The strain along [0001] under uniaxial stress at which the transverse strain of GaBP2 (R3m) equals -0.08 %, to within 0.02 %, is found by calculations in CP2K with PBE. The set of settings for which results can be obtained is limited to -1, -0.5, +0.5 and +1 %.

At -1 %, the first run yields 0.19 %. The value so far is too high. Since a crystal that is stretched in one direction usually shrinks across it, the next run uses +0.5 %. It gives -0.08 %. The deviation from the target -0.08 % is within the tolerance. The search ends here.